The aim is to find the biaxial strain in the (0001) plane at which AlIn2Sb2As (P3m1) has a density of 5.154 g/cm³, to within 0.010 g/cm³. Runs are made with PBEsol in the unnamed code. The calculations are limited to -1.6, -0.8, 0, +0.8 and +1.6 %, and no other settings are possible.

A first calculation at -0.8 % gives 5.274 g/cm³. The value so far is too high. Since stretching a crystal usually lowers its density, the next setting should lie on the side that corrects this, so the next run uses 0 %. It gives 5.216 g/cm³.

From the last two results, a straight line meets the target at roughly +0.86 %. The run at +0.8 %, the closest available, gives 5.158 g/cm³. This is within the tolerance, so the search stops here.